The aim here is to find, among 9 crystals of space group P4/nmm that contain nitrogen, one with a formation energy of -1.047 eV/atom to within 0.007 eV/atom. Each candidate is calculated in turn using LDA in VASP.

We already know the mean atomic mass of each candidate, collected in the table below.

| candidate | mean atomic mass (u) |
|---|---|
| TiMo2N | 63.4 |
| TiVN | 37.6 |
| LaNiBN | 55.6 |
| TaCrN | 82.3 |
| TaMoN | 97.0 |
| TaNbN | 96.0 |
| TiV2N | 40.9 |
| TaAlN | 74.0 |
| TiTaN | 80.9 |

Earlier results for crystals of space group P4/nmm that contain nitrogen show that those with a higher mean atomic mass mostly have a higher formation energy, which helps guide the choice here.

First up is TiTaN, which gives -1.063 eV/atom. With the result below the target, we try TaCrN, whose mean atomic mass of 82.3 u is higher. Its result is -1.042 eV/atom. That settles it: this is the crystal the search set out to find.